### BN (P-6m2): finding the pressure that gives the wanted band gap

We want the band gap of BN (P-6m2) to be 3.973 eV, give or take 0.010 eV. The setting we change is the pressure. Each run is a GFN1-xTB calculation in tblite 0.8.0. Keep the available settings in mind. They are 0, 1.5, 3 and 6 GPa, and nothing in between.

We start at 6 GPa. The result is 3.707 eV.

Since the first setting was at the end of the list and gave a value that is too low, the remaining settings all lie on one side. We take 3 GPa. The result is 3.814 eV.

A straight line through the last two runs reaches the target at about −1.5 GPa. The nearest available setting is 0 GPa. It gives 3.972 eV.

The search ends here, after three runs, since this result meets the target within the tolerance.